Task: determine the share of S replaced by Te for which the band gap of Mg2SeS (R-3m) equals 2.152 eV to within 0.090 eV, using HSE06 calculations in the unnamed code. The crystal structures had previously been relaxed with PBEsol. We may carry out runs at 0, 25, 50, 75 and 100 % and at no intermediate or additional settings.

At 0 % the result is 2.900 eV. The first run, at the outermost setting, gave a value that is too high. With that, the search can only move in one direction. Next comes 50 %, with a result of 1.623 eV. A linear estimate from the last two runs puts the target near 29 %. We take the closest setting, 25 %, and obtain 2.212 eV. This is within the tolerance of the target, so the search ends here.